**Dependence of the strain normal to the plane of Ge2Sn4Te5Se (P3m1) on biaxial strain in the (0001) plane**

The aim is to find the biaxial strain in the (0001) plane at which the strain normal to the plane of Ge2Sn4Te5Se (P3m1) reaches 1.8 %, within 0.3 %. Calculations with PBE in VASP are used to answer this. Calculations are available only at -3, -1.5, +1.5 and +3 %, so the question can be answered only for these settings.

For the first run, at −3 %, the value obtained is 3.5 %.

Given that a crystal that is stretched in a plane usually gets thinner across it, and that the present value is too high, the setting −1.5 % follows. Its result is 1.7 %. That value is acceptable, and the search is complete.